At what biaxial strain in the (001) plane does the volume per atom of Y6ScInN8 (P2/m) come to 14.026 Å³, within 0.020 Å³? To find out, calculations were run with PBE in Quantum ESPRESSO 7.5. Calculations are available only at the settings -0.5, 0, +0.5 and +1 %.

The first run, at 0 %, gives 14.123 Å³. The value so far is too high. Since stretching a crystal usually gives it more volume, the next run used -0.5 %, which gave 14.017 Å³.

That result is within the tolerance, and the search is complete after two runs. Interpolation between the runs suggests that 14.026 Å³ is reached precisely at about -0.458 %.